### Target band gap of CsPbBr3 (cubic perovskite): scan over shear strain between [001] and [110]

This search looked for the shear strain between [001] and [110] at which CsPbBr3 (cubic perovskite) had a band gap of 1.412 eV, within 0.004 eV. All runs used PBE in GPAW 26.7.0 with local orbitals. Before these calculations, the structures were relaxed with PBEsol. Runs were limited to 0, +1.8, +3.6 and +5.4 %, and the answer was sought among these settings only.

A first run was made at 0 %. It gave 1.498 eV. The opening run sat at one end of the range of settings, and its result was too high. That left settings on one side only, and the run at +1.8 % that followed gave 1.468 eV. Drawing a straight line through the last two results gave about +5.2 % for the target. The run at +5.4 %, the nearest possible setting, gave 1.411 eV. With this result inside the tolerance, the search was complete after three runs.